# Locating the strain along [001] under uniaxial stress at which Al3Ga2In2P7 (I-4m2) attains a given volume per atom

For Al3Ga2In2P7 (I-4m2), the strain along [001] under uniaxial stress is sought at which the volume per atom equals 22.301 Å³ to within 0.010 Å³. The calculations employ SevenNet-l3i5 and were run in SevenNet. Runs are possible at -3, -2, -1 and 0 % and at no other settings.

The initial run was made at 0 % and produced 22.371 Å³.

It is established that stretching a crystal usually gives it more volume. Given that the value so far is too high, the next setting to examine is -1 %, and its result is 22.297 Å³.

The run at -1 %, with 22.297 Å³, satisfies the target of 22.301 Å³. In total, two runs were made.